The question is which biaxial strain in the (100) plane brings the density of MgTi2O5 (Cmcm) to 3.704 g/cm³, within 0.009 g/cm³. Calculations with PET-OMAD-S in UPET answer it. The available settings are -2, -1, 0, +1 and +2 %. No others can be run.

Run one is at 0 %. It gives 3.676 g/cm³. The value so far is too low. It is known that stretching a crystal usually lowers its density. This points to -2 %. The run there gave 3.767 g/cm³. A straight line through the last two runs reaches the target near -0.6 %. The nearest available setting is -1 %. It gives 3.721 g/cm³. No available setting hits 3.704 g/cm³ within the tolerance. The target lies between the results for -1 % and 0 %. The closest is -1 %, with 3.721 g/cm³. Interpolating linearly between -1 % and 0 % gives about -0.6 %.

The table lists every run described above, in the order made.

```
strain (%)  density (g/cm³)
0                     3.676
-2                    3.767
-1                    3.721
```